For 9 crystals that contain aluminium, the minimum direct gap is not yet known. The crystal that reaches 3.2 eV, within 0.1 eV, is located by calculating the candidates successively with vdW-DF-C09 in SIESTA. All structures used here were first relaxed with PBEsol.

The following table gives the mean atomic mass of every candidate, which is available beforehand:

| candidate | mean atomic mass (u) |
|---|---|
| Li4TaAlO6 (Amm2) | 28 |
| Al2BN3 (P3m1) | 18 |
| AlBN2 (P-4m2) | 16 |
| Al5GaP6 (P31m) | 33 |
| Ba2TaAlO6 (P4/mmm) | 58 |
| KAlSe2 (C2/c) | 56 |
| Al2GaF9 (P4/mmm) | 25 |
| TaAlO4 (Cmc2_1) | 45 |
| ScAlN2 (P-4m2) | 25 |

Among crystals that contain aluminium, a higher mean atomic mass has generally gone together with a smaller minimum direct gap in earlier results, and the search makes use of this.

1. For Al2GaF9, the first candidate, the calculation yields 5.7 eV.
2. Since the value is too high, KAlSe2 is calculated next, its mean atomic mass (56 u) being higher. The result is 2.9 eV.
3. The value lies below the target. The search therefore turns to TaAlO4, whose mean atomic mass of 45 u is lower, and obtains 3.2 eV.

Its value lies within the tolerance, and this crystal is accordingly the one that was sought. The search required three runs.